Protocol: selecting one of the crystals that contain titanium by its Young's modulus

Using UPET with PET-OMAD-S, I determine which of 11 crystals that contain titanium has a Young's modulus of 211 GPa, to within 10 GPa, by calculating one candidate after another. Known values of the mean nearest-neighbour distance, from earlier calculations, for each candidate:

| candidate | structure | mean nearest-neighbour distance (Å) |
|---|---|---|
| HfTiTa2Si8 | Pm | 2.5150 |
| TiCu6Mo | Pmm2 | 2.5180 |
| TiWC | P3m1 | 2.1082 |
| TiNbCN | P4/mmm | 2.1702 |
| Ti2SiGe | P2/m | 2.6031 |
| Ti3MoSi2Ge2 | Pmm2 | 2.6256 |
| TiPtSiGe | P2_1 | 2.5164 |
| TiTa2Ru3 | P4/mmm | 2.6793 |
| TiRe | CsCl type | 2.6701 |
| Ti6C5N | C2/m | 2.1364 |
| Ti2NbCN2 | Amm2 | 2.1196 |

Guide for the search: among crystals that contain titanium, earlier results show that a larger mean nearest-neighbour distance mostly comes with a lower Young's modulus.

I begin with Ti2SiGe and obtain a Young's modulus of 109 GPa. Since the result falls short of the target, I choose HfTiTa2Si8, with a smaller mean nearest-neighbour distance of 2.5150 Å. It yields 210 GPa. This crystal is the one I was looking for, so the search ends here.